Finding the strain along the line at right angles to a shortest lattice vector under uniaxial stress that gives Mo2Se3S (single layer) a target band gap

The task is to find the strain along the line at right angles to a shortest lattice vector under uniaxial stress at which Mo2Se3S (single layer) has a band gap of 1.61 eV, to within 0.01 eV. The calculations use PBEsol in GPAW. Keep in mind that runs are possible only at -1, 0, +1 and +2 %.

The starting run at 0 % comes out at 1.59 eV. We are below the target and need a second point to find the direction. At +2 % the result is 1.52 eV. A straight line through the last two runs reaches the target at about -0.6 %. The nearest setting available is -1 %, and it gives 1.61 eV. This matches the target of 1.61 eV within the tolerance, so the search stops after three runs.